Which share of In replaced by Al gives In4As3P (Amm2) a density of 3.352 g/cm³, within 0.090 g/cm³? Runs with PW91 in GPAW are used to find it. Runs are available only at 0, 25, 50, 75 and 100 %.

The first run, at 75 %, gives 3.887 g/cm³. This is too high. One run does not show which way to go, so a second run is made at 100 %. It gives 3.310 g/cm³. The target of 3.352 g/cm³ is reached within the tolerance. The search ends here after two runs. An exact value of 3.352 g/cm³ would lie at about 98.2 %, by interpolation between the runs.